Selecting a crystal with a target density from crystals that contain germanium

To identify a crystal with a density of 5.148 g/cm³ (tolerance 0.050 g/cm³) among 12 crystals that contain germanium, rev-vdW-DF2 calculations were run in VASP 6.6.1 for one candidate at a time. The following table gives the mean atomic mass of each candidate, which was available beforehand.

| candidate | structure | mean atomic mass (u) |
|---|---|---|
| GeO2 | CdI2 type | 34.88 |
| Zn2GeTe3 | P3m1 | 97.70 |
| GeSb4Te7 | P-3m1 | 121.07 |
| GeSn3Se4 | Cm | 93.08 |
| Ge3SnCl8 | P-6m2 | 51.68 |
| ScGe2BiSb2Te8 | R3m | 118.82 |
| Ge4Te3Se | Pmc2_1 | 94.04 |
| GeSnSb4Te8 | R-3m | 121.37 |
| Ti2SiGe | Pmmm | 49.11 |
| GeSnSe3S | Pm | 76.72 |
| GeSnTeSe | R3m | 99.48 |
| CoRuSiGe | P4mm | 65.18 |

For crystals that contain germanium, previous results indicated that a higher mean atomic mass was mostly accompanied by a higher density. This trend was used to choose the next candidate.

For Ti2SiGe, the first crystal calculated, the result was 5.345 g/cm³.

Since the value exceeded the target, the next candidate had a lower mean atomic mass. This was GeO2 (34.88 u), which gave 5.170 g/cm³.

This crystal was therefore the one sought, and the search ended.